Choosing the strain along [010] under uniaxial stress that gives ZrHfCr2W2 (Imm2) a wanted volume per atom

Using PBEsol in VASP, we look for the strain along [010] under uniaxial stress that brings the volume per atom of ZrHfCr2W2 (Imm2) to 16.21 Å³, within 0.01 Å³. Now, runs can be done at -0.8, 0, +0.8 and +1.6 %, but not at any other setting.

We start at 0 %, which gives 16.25 Å³. The value so far is too high, and since stretching a crystal usually gives it more volume, the next setting to try is -0.8 %, which gives 16.21 Å³. That is close enough, and with two runs made the search is finished.